Finding the biaxial strain in the (001) plane that gives LaAs (rock salt) a chosen density

The density of LaAs (rock salt) is to be brought to 6.212 g/cm³, within 0.030 g/cm³, by choosing the biaxial strain in the (001) plane. PBE+D3(BJ) calculations in CP2K 2026.2 are used. Runs can be made at -3.6, -2.4, -1.2 and 0 % only.

A first calculation at 0 % yields 6.149 g/cm³. The result so far was too low. Since stretching a crystal usually lowers its density, the next run used -2.4 %. It gave 6.420 g/cm³.

The results at -2.4 % and 0 % lie on either side of the target. So -1.2 % is tried next. It gives 6.282 g/cm³. The results for -1.2 % and 0 % lie on either side of the target of 6.212 g/cm³. These two settings are neighbours, so no setting between them is available. Neither result is within the tolerance. The nearer one is 0 %, at 6.149 g/cm³. A straight line between them gives about -0.6 %.